The aim here is to find the biaxial strain in the (0001) plane at which Sb (R-3m) attains a volume per atom of 32.07 Å³, to within 0.04 Å³. The answer comes from calculations with PBE, run in VASP. Within this study, a crystal can be computed at -1, 0, +1 and +2 % only.

Starting at 0 % gives a value of 31.76 Å³. It is well established that stretching a crystal usually gives it more volume. As the current result was too low, the setting +2 % was the sensible next choice, and it returned 32.37 Å³. Drawing a straight line through the last two points places the target near +1.0 %. The run is made at +1 %, the nearest possible setting, and returns 32.06 Å³. With this result inside the tolerance, the search is complete after three runs.